At which pressure does the lattice parameter a of ZrAl4C4 (P-3m1) come to 3.29 Å, within 0.01 Å? I used PBE calculations in the unnamed plane-wave code to find out. Only the settings 0, 4, 8, 12 and 16 GPa are open to calculation here.

The first run, at 0 GPa, gives 3.35 Å. So far the value is too high. Since pressure usually shortens the lattice parameters, I moved to 8 GPa, which gives 3.31 Å. A straight line through the last two runs reaches the target at about 12.0 GPa. The nearest setting available is 12 GPa, which gives 3.29 Å. With this result the search is finished, after three runs in total.